The question here is which share of Te replaced by S sets the density of Ga2Tl2Te3Se (Pma2) to 6.49 g/cm³, within 0.05 g/cm³, and we answer it with PET-OMAD-S calculations in UPET 0.3.1. Only the settings 0, 33.3, 66.7, 83.3 and 100 % are open to calculation.

We start at 0 % and obtain 7.35 g/cm³. A first result above the target at the outermost setting leaves only one direction open. The search therefore turns to 33.3 % and finds 7.00 g/cm³. The last two runs, joined by a straight line, point to about 82 %. At 83.3 %, the nearest available setting, the result is 6.52 g/cm³. This lies within the tolerance of the target, so the search ends.